This section follows a search among 12 crystals that contain lead for a minimum direct gap of 4.449 eV, within 0.100 eV, in which the candidates are calculated one at a time with PBE0@PBE in GPAW. The geometries on which these values rest were obtained earlier by relaxation with r2SCAN.

What is known in advance is the mean atomic mass of each candidate, set out below.

```
candidate,mean atomic mass (u)
PbSb2O6 (P-31m),60.7
Cd5PbS6 (Cm),80.1
LaPb2BiO6 (R-3),85.8
CdPb3Se4 (C2/m),131.2
BaZr2PbO6 (Fm-3m),62.3
ZrHfPb2O6 (Fm-3m),78.0
Nb2Pb4O9 (P-3m1),77.2
Cs2PbCl6 (Fm-3m),76.2
MoPb2O5 (C2/m),73.8
Ba4Sn5PbO15 (P4/mmm),63.6
ZrSnPb2O6 (P4/mmm),72.0
Pb2SbBr (P3m1),154.0
```

Earlier results for crystals that contain lead show that those with a higher mean atomic mass mostly have a smaller minimum direct gap. This guides the choice among the candidates.

The first candidate is LaPb2BiO6, whose minimum direct gap comes out as 3.625 eV.

As the last result is too low, we move to Ba4Sn5PbO15, whose mean atomic mass is lower at 63.6 u, and obtain 3.762 eV.

This is too low, so a crystal with a lower mean atomic mass comes next: PbSb2O6, whose mean atomic mass is 60.7 u. It gives 4.407 eV.

This is the crystal that was sought, and the search ends here.